Which of 15 crystals that contain lanthanum has a volume per atom of 29.67 Å³, within 0.70 Å³? The volume per atom is calculated with PBE in SIESTA, one candidate at a time. For every candidate, the mean atomic mass is already known:

```
candidate	mean atomic mass (u)
LaTl3 (Cu3Au type)	188
LaScO3 (P2_1/m)	46
LiLaSnP2 (Pmmm)	65
LaTaSn2O6 (C2/m)	65
Ba2LaTaO6 (C2/m)	69
KLaHf2S6 (P4/mmm)	73
KLaCrO4 (Cmmm)	42
LaAuO2 (P6_3/mmc)	92
LaAg3Si2 (P6/mmm)	86
La5Pb3 (P6_3/mcm)	165
LaCu2Si2 (I4/mmm)	64
La3ScIn4 (I4mm)	115
LaCdCuPd (F-43m)	105
La2CrAlO6 (R-3)	45
SrLaGaO4 (I4mm)	51
```

Earlier results for crystals that contain lanthanum show a pattern. Those with a higher mean atomic mass mostly have a larger volume per atom. That helps steer the search.

The first calculation is for LaScO3. It yields 16.29 Å³. This is below the target. A candidate with a higher mean atomic mass should help, and La3ScIn4 has one, at 115 u. Its result is 29.23 Å³. The result falls within the tolerance. This is the crystal the search set out to find.